This section follows a search for the pressure at which the lattice parameter c of Tl3AsSe3 (R3m) equals 7.125 Å within 0.020 Å, using PBE in CP2K 2026.2. Runs exist for 0, 1, 2 and 3 GPa and for no other settings, so the question has to be answered on this grid.

The first run, at 2 GPa, gives 7.085 Å.

Our current result is too low. We know from physics that pressure usually shortens the lattice parameters. This points to 1 GPa as the next setting, and the calculation gives 7.164 Å.

No setting meets the tolerance. The target of 7.125 Å falls between the results for the neighbouring settings 1 GPa and 2 GPa, and there is no setting between these two to try. Of the two, 1 GPa comes closer, giving 7.164 Å. Interpolating linearly, we would expect the target near 1.5 GPa.